Our question is which of 9 crystals of space group I4/mmm has an elastic constant C11 equal to 456.9 GPa, within a tolerance of 10.0 GPa. We answer it by calculating one candidate at a time, with LDA in the unnamed code. For each candidate, the formation energy is known from earlier calculations and is shown below.

```
candidate,formation energy (eV/atom)
WSi2,-0.4409
Hf4CN2,-1.5200
Sb2SeO2,-1.0735
Mg8SiGe2Sn,-0.2508
AlFe7,-0.1099
KNaGa3,-0.1420
Hg3TeS2,-0.0983
WGe2,-0.0333
Zn8SiGe2Sn,0.1234
```

Within crystals of space group I4/mmm, earlier results show that the elastic constant C11 is mostly lower when the formation energy is higher. This observation guides the choice that follows. For the first run we choose Zn8SiGe2Sn, and obtain 96.0 GPa. The result falls short of the target. Following the rule of thumb, we move to a lower formation energy and calculate Sb2SeO2, whose formation energy is −1.0735 eV/atom. The result is 186.1 GPa. Because this is too low, the next run is for Hf4CN2, a crystal with a lower formation energy (−1.5200 eV/atom). It yields 457.8 GPa. Since the value lies within the tolerance, this is the crystal we set out to find. In total the search required three runs.